Among 11 crystals of space group C2/c that contain oxygen, the one sought has a band gap of 3.558 eV, allowing 0.200 eV. Its band gap is obtained candidate by candidate with HSE06 in VASP. Relaxed structures served as input, obtained beforehand with r2SCAN. Known values of mean atomic mass for all candidates are listed below.

```
candidate  mean atomic mass (u)
Ga2GeO5                    36.5
Hf2N2O                     80.2
SiO2                       20.0
Sc2GeO5                    30.3
Cu2PbO2                    73.3
YScSi2O7                   27.5
Y2Ge2O7                    39.6
CO2                        14.7
MgZnSi2O6                  24.2
VPO5                       23.1
LuTiSi2O7                  35.5
```

In earlier results for crystals of space group C2/c that contain oxygen, crystals whose mean atomic mass is higher mostly had a smaller band gap. The search follows this rule within the family.

1. The search opens with VPO5, whose band gap comes out as 2.291 eV.
2. The value is below the target. A candidate with a lower mean atomic mass, CO2 at 14.7 u, gives 9.153 eV.
3. On a straight line through the previous two results, the target falls at a mean atomic mass of about 21.5 u. Next is SiO2 (20.0 u), giving 7.612 eV.

Results so far, together with the search rule, put the mean atomic mass of the sought crystal between 20.0 u and 23.1 u. Among the untried candidates, none lies in this range, so the search stops here after three runs. The closest value, 2.291 eV, was that of VPO5.